Selection from crystals of three elements on the basis of effective hole mass

A crystal with an effective hole mass of 2.44 mₑ, within 0.04 mₑ, was searched for among 14 crystals of three elements. To this end, the effective hole mass was computed with GPAW 26.7.0 with local orbitals, using PBE+D3(BJ), for one candidate at a time. The following table lists the candidates together with their band gap, taken from earlier calculations.

| candidate | structure | band gap (eV) |
|---|---|---|
| BeBrCl | Pban | 5.68 |
| GaInS2 | P3m1 | 0.92 |
| SnSeS | P1 | 0.71 |
| Bi2TeSe2 | R-3m | 0.56 |
| BiSbTe3 | Pmc2_1 | 0.38 |
| Ga3Te2Se | Cm | 0.79 |
| Sb8Se5S7 | Pm | 0.90 |
| In2SeS | R3m | 0.55 |
| LiAuI4 | P2_1/c | 0.43 |
| SnSeS | P2_1/m | 0.67 |
| Sb4Se5S | Pmn2_1 | 0.82 |
| Sb8SeS11 | Pm | 1.13 |
| Sb2Te2S | R3m | 0.45 |
| Ga3InSe4 | P1 | 0.67 |

Among crystals of three elements, a larger band gap has been found in earlier results to go mostly with a larger effective hole mass, and the selection was guided accordingly.

The search was started with SnSeS (P1), giving 0.62 mₑ.

Since the value fell short of the target, BeBrCl, with a larger band gap of 5.68 eV, was calculated next, yielding 2.45 mₑ.

With this value, the crystal sought was found, and no further candidates were examined.